The question for La2SO2 (P-3m1) is which biaxial strain in the (0001) plane gives a minimum direct gap of 3.634 eV within 0.006 eV. Runs with r2SCAN in VASP 6.6.1 settle it. We can run the calculation at 0, +0.8, +1.6 and +2.4 %, but not at any other setting.

The first run, at 0 %, gives 3.592 eV. Run one was made at the edge of the available settings. Its value was too low, which leaves settings on one side only. Setting +0.8 % comes next and gives 3.630 eV. With this, the target is met and the search is complete.